### How to find the share of Si replaced by Sn that gives Si3N4 (P6_3/m) a wanted lattice parameter c

Our question is simple to state: what share of Si replaced by Sn brings the lattice parameter c of Si3N4 (P6_3/m) to 3.1018 Å, to within 0.0500 Å? Calculations with PBEsol in the unnamed code will tell us. Runs are available at 0, 16.7, 66.7, 83.3 and 100 % and at no other settings.

We start at 83.3 % and get 3.3336 Å.

Since the value is too high and one run gives no direction, we probe at 66.7 %. This gives 3.2341 Å.

The last step went the right way but not far enough, so we go further, to 0 %. This gives 2.9104 Å.

A linear estimate from the last two runs points to about 39 %. The nearest setting available is 16.7 %, and there the result is 2.9887 Å.

No setting reaches the target within the tolerance. The target of 3.1018 Å lies between the results for the neighbouring settings 16.7 % and 66.7 %, but neither result is close enough. The closest is 16.7 %, with 2.9887 Å. A straight line between the two results reaches the target at about 40 %.